Here is how I found the biaxial strain in the (0001) plane at which AlBN2 (P3m1) has a static permittivity of 10.0, to within 0.1. All runs were done with PBEsol in VASP. Runs are possible only at -2, -1, 0, +1 and +2 %, so that is the set of settings to choose from.

My starting point was 0 %, and the result there was 10.3. This was above the target, but with only one run I could not tell which direction to take, so I tried -2 % next and got 9.7. On a straight line through the previous two points the target falls at about -1.0 %. Taking the nearest setting, -1 %, gave 10.0. Since this lies within the tolerance, the search was complete after three runs.